The mean nearest-neighbour distance of AlN (rock salt) as a function of share of Al replaced by In

This exercise finds the share of Al replaced by In giving AlN (rock salt) a mean nearest-neighbour distance of 2.020 Å, within 0.010 Å. All runs are PBEsol calculations in Quantum ESPRESSO. Only the settings 0, 25, 50, 75 and 100 % are available for runs.

The search begins at 25 %, with a result of 2.125 Å.

This is too high, and one run does not show which way to go. A second run at 0 % gives 2.024 Å.

This falls within the tolerance. The search is complete after two runs.